# Finding the biaxial strain in its plane at which WSe2 (single layer) has the desired band gap

The aim is to find the biaxial strain in its plane at which the band gap of WSe2 (single layer) comes to 1.047 eV, within 0.030 eV. Calculations with rSCAN in GPAW 26.7.0 are used for this. The runs are restricted to the settings 0, +1, +2 and +4 %. Intermediate values cannot be computed.

Starting at +2 %, the result is 1.414 eV.

As the value is above the target and one run cannot show the direction, the next run is at 0 %. The result is 1.653 eV.

Drawing a straight line through the last two results places the target at about +5.1 %. The run is made at +4 %, the nearest setting, and gives 1.041 eV.

This value meets the tolerance, and no further runs are needed.